Using r2SCAN in VASP, we look for the share of Cd replaced by Mg that brings the density of Cd (hcp) to 4.218 g/cm³, within 0.500 g/cm³. Any answer must be taken from the settings that can actually be run, which are 0, 16.7, 50, 83.3 and 100 %.

A first calculation at 16.7 % yields 7.582 g/cm³. The value is too high, but one run alone does not tell us which way to move. A second run at 0 % gives 8.510 g/cm³. From a straight line through the last two runs, the target should lie near 77 %. A run at 83.3 %, the nearest setting on offer, gives 2.988 g/cm³. Drawing a straight line through the last two results puts the target at roughly 65 %. We therefore run at 50 %, the closest setting available, and get 5.431 g/cm³. Since 50 % and 83.3 % are next to each other among the settings and the target of 4.218 g/cm³ lies between their results, there is nothing further to try. Neither is within the tolerance. The nearer result is 5.431 g/cm³, for 50 %, and a straight line between the two reaches the target at about 67 %.